To determine the share of Te replaced by Se that gives ZnCd3Te3S (Amm2) a lattice parameter a of 4.37 Å (within 0.01 Å), I performed calculations with PET-OMat-S+D3(BJ) in UPET 0.3.1. Calculations are available only at the following settings: 0, 33.3, 66.7 and 100 %.

I started the search at 66.7 %, where the value comes out as 4.24 Å. That is too low, but from one point alone I cannot tell which direction raises it. I therefore tried 100 % and obtained 4.17 Å.

The straight line through the previous two results meets the target near 5 %. I chose 0 % as the closest setting and obtained 4.38 Å. The result falls within the tolerance, and three runs were enough to reach it.